# Finding the biaxial strain in the plane normal to [001] that gives C (diamond) a chosen pressure

The question is which biaxial strain in the plane normal to [001] brings the pressure of C (diamond) to 26 GPa, within 2 GPa. Runs with LDA in the unnamed plane-wave code are used to find it. Runs could be carried out at -3, -2.5, -2, -1.5, -1, +0.5, +1.5, +2 and +2.5 % and at no other setting.

The first run, at +1.5 %, gives -11 GPa.

The last result was too low. The correction follows from the fact that stretching a crystal lowers the pressure in it. The next run was made at -1.5 %. This gave 13 GPa.

Following a straight line through the two latest results, the target should lie near -3.12 %. The run is made at -3 % and yields 27 GPa.

With this result, the target of 26 GPa is met within the tolerance. The search is complete.

The complete set of runs is given below in the order of execution.

| strain (%) | pressure (GPa) |
|---|---|
| 1.5 | -11 |
| -1.5 | 13 |
| -3 | 27 |